### Search for a target maximum zone-centre phonon frequency without LO shift among crystals that contain sodium

We search 11 crystals that contain sodium for a maximum zone-centre phonon frequency without LO shift of 260.6 cm⁻¹, within 10.0 cm⁻¹, calculating one candidate at a time with PBEsol in GPAW 26.7.0. Values of the volume per atom for all candidates were available from earlier calculations and are collected below.

<table>
<tr><th>candidate</th><th>structure</th><th>volume per atom (Å³)</th></tr>
<tr><td>Na2Li2SeS</td><td>R3m</td><td>20.806</td></tr>
<tr><td>Cs2NaBiF6</td><td>P4/mmm</td><td>19.904</td></tr>
<tr><td>NaGaS2</td><td>I4/mcm</td><td>19.698</td></tr>
<tr><td>Na2CdSn</td><td>P6_3/mmc</td><td>26.584</td></tr>
<tr><td>Na2Mg2SbP</td><td>P4mm</td><td>23.969</td></tr>
<tr><td>NaCrSe2</td><td>R-3m</td><td>20.157</td></tr>
<tr><td>NaSbS2</td><td>R-3m</td><td>22.340</td></tr>
<tr><td>NaCSN</td><td>R3m</td><td>19.488</td></tr>
<tr><td>Na2HgSn</td><td>F-43m</td><td>23.351</td></tr>
<tr><td>NaIrSi3</td><td>I4mm</td><td>16.704</td></tr>
<tr><td>KNa2PS4</td><td>I-42m</td><td>24.510</td></tr>
</table>

Among crystals that contain sodium, a larger volume per atom has mostly gone with a lower maximum zone-centre phonon frequency without LO shift in earlier results, and the search uses this as a guide.

For the first candidate, Cs2NaBiF6, the maximum zone-centre phonon frequency without LO shift comes out as 421.3 cm⁻¹. The value is too high, so we turn to Na2Li2SeS, whose volume per atom is larger at 20.806 Å³. Its result is 303.7 cm⁻¹. This lies above the target. With its larger volume per atom of 22.340 Å³, NaSbS2 is calculated next and gives 254.1 cm⁻¹. The crystal matches the target value 260.6 cm⁻¹ within the tolerance, which ends the search.